Which of these 10 palladium-doped crystals has a substitution energy of 5.29 eV, within 0.20 eV? Each candidate is calculated in turn, with MACE-MPA-0 in MACE. We start from known values. Earlier calculations give the following distance to the site's neighbours for the candidates:

| candidate | crystal structure | defect | mean distance to neighbours (Å) |
|---|---|---|---|
| Mn2Co21B6 | Fm-3m | Pd-doped, cell of 29 atoms | 2.550 |
| NbN | WC type | Pd-doped, cell of 36 atoms | 2.346 |
| Fe | bcc | Pd-doped, cell of 32 atoms | 2.560 |
| V3Co2NiSi3 | P3m1 | Pd-doped, cell of 36 atoms | 2.492 |
| FeNi3 | Cu3Au type | Pd-doped, cell of 32 atoms | 2.565 |
| Si3N4 | P6_3/m | Pd-doped, cell of 42 atoms | 1.965 |
| Li2TaNbO6 | R3 | Pd-doped, cell of 40 atoms | 2.325 |
| Al6Cu2Ru | P-3m1 | Pd-doped, cell of 36 atoms | 2.574 |
| W | bcc | Pd-doped, cell of 32 atoms | 2.782 |
| LiCo2 | P6_3/mmc | Pd-doped, cell of 36 atoms | 2.506 |

Earlier data on palladium-doped crystals help here. Those with a larger distance to the site's neighbours tend to have a lower substitution energy. So the distance to the site's neighbours points to the next candidate. For Pd-doped Si3N4, the first candidate, the calculation gives 8.44 eV. Since the result is too high, the next candidate has a larger distance to the site's neighbours. This is Pd-doped NbN, with 2.346 Å. Its result: 3.61 eV. The result is below the target. So the next pick is Pd-doped Li2TaNbO6, with a smaller distance to the site's neighbours of 2.325 Å. It gives 5.20 eV. This crystal matches the target 5.29 eV. The search stops after three runs.